Using PET-OMAD-S in UPET, we search for the pressure that brings the lattice parameter c of KScZr2O6 (Pmm2) to 4.966 Å, accepting any result within 0.006 Å. The available settings are 0, 3, 6 and 12 GPa, and any answer must come from this list.

The first run, at 0 GPa, gives 5.003 Å. Our current value was too high. Physics helps here: pressure usually shortens the lattice parameters. That fixes the side of the next setting, 6 GPa, and the run there gave 4.937 Å. A straight line through the last two runs reaches the target at about 3.4 GPa. The nearest setting available is 3 GPa, and it gives 4.970 Å. That result falls inside the tolerance, and the search ends after three runs.